Progress on a search of crystals of space group C2 by band gap

The question is which of 11 crystals of space group C2 has a band gap of 3.66 eV, within 0.20 eV. We calculate the band gap with GLLB-SC in GPAW, one candidate at a time. Before these calculations, the structures had already been relaxed with r2SCAN.

To guide the choice, the table gives the mean atomic mass of every candidate, which we already have.

\begin{tabular}{lr}
\hline
candidate & mean atomic mass (u) \\
\hline
HfSnTe2Se2 & 118 \\
ZnCdHgS3 & 79 \\
Si5SnC6 & 28 \\
MgZnCd2Hg2Te6 & 123 \\
Hf3Ge3N8 & 62 \\
Zr3Ge3N8 & 43 \\
Si2GeO6 & 25 \\
TiSn3Se2S6 & 63 \\
ZrGeSn2Se4S4 & 70 \\
Y2ScIn3N6 & 54 \\
Si2GeSnO8 & 31 \\
\hline
\end{tabular}

Among crystals of space group C2, a higher mean atomic mass has mostly gone together with a smaller band gap in earlier results. That trend helps decide which candidate to try next.

1. The first candidate is Si2GeSnO8, and its band gap comes out as 6.59 eV.
2. The target lies lower, so we went to a crystal with a higher mean atomic mass: ZrGeSn2Se4S4, at 70 u, which gives 2.67 eV.
3. A straight line through the last two results puts the target at a mean atomic mass of about 60 u. Of the remaining candidates, Hf3Ge3N8 (62 u) comes nearest, and it gives 3.53 eV.

This is within the tolerance, so this crystal is the one sought.